# Searching crystals of space group Fm-3m for a target Young's modulus

The search is among 8 crystals of space group Fm-3m. The target is a Young's modulus of 188.96 GPa, within 6.00 GPa. Calculations are made singly, with SevenNet-l3i5 in SevenNet.

For each candidate, formation energy has already been calculated. The results are given in the table.

| candidate | formation energy (eV/atom) |
|---|---|
| NbAlPb2O6 | −2.09 |
| Ba2TiTaO6 | −3.02 |
| RbKCd2F6 | −2.49 |
| SrCaSn2Se6 | −0.61 |
| BaSrTa2O6 | −2.86 |
| Sr2ZrTiO6 | −3.17 |
| LiRePb2O6 | −1.46 |
| FeW3 | 0.16 |

Among crystals of space group Fm-3m, a higher formation energy has mostly been found together with a lower Young's modulus. The choice of candidates is guided by this.

1. The first choice is LiRePb2O6, with a result of 64.84 GPa.
2. The value is too low. The next candidate, Sr2ZrTiO6, has a lower formation energy (−3.17 eV/atom). For it, 219.38 GPa is obtained.
3. The last two results are joined by a straight line. It meets the target near a formation energy of −2.83 eV/atom. So BaSrTa2O6 is taken, at −2.86 eV/atom, and gives 187.23 GPa.

The crystal sought has therefore been found.